## A target maximum zone-centre phonon frequency without LO shift among crystals of space group P3m1 that contain selenium

Among 9 crystals of space group P3m1 that contain selenium, a crystal with a maximum zone-centre phonon frequency without LO shift of 277.48 cm⁻¹ within 8.00 cm⁻¹ is sought. The maximum zone-centre phonon frequency without LO shift is calculated for one candidate at a time, with r2SCAN+D3(BJ) in the unnamed plane-wave code. Listed below is the volume per atom of every candidate, as known from earlier calculations.

| candidate | volume per atom (Å³) |
|---|---|
| W2Mo2Se3S5 | 18.9 |
| Mo4Se3S5 | 18.8 |
| In4Se3S | 28.9 |
| Ga3InSe4 | 25.7 |
| Zn2SeS | 20.8 |
| Al4Se3S | 24.1 |
| Cd4Hg2Te3Se3 | 31.6 |
| Mg4Hg2Te3Se3 | 30.1 |
| ZrSnSe2S2 | 24.3 |

A trend is known from earlier results for crystals of space group P3m1 that contain selenium: a larger volume per atom mostly goes with a lower maximum zone-centre phonon frequency without LO shift. It is applied here to guide the choice.

Calculation of the first candidate, Mo4Se3S5, yields 466.36 cm⁻¹. With the result too high, In4Se3S is calculated next, as its volume per atom of 28.9 Å³ is larger. The value obtained is 266.76 cm⁻¹. With the result too low, Ga3InSe4 is calculated next, as its volume per atom of 25.7 Å³ is smaller. The value obtained is 304.12 cm⁻¹. The search is closed without a match. A volume per atom between 25.7 Å³ and 28.9 Å³ is called for by the results and the search rule, but none of the untried candidates lies in that interval. The nearest value was found for In4Se3S (266.76 cm⁻¹).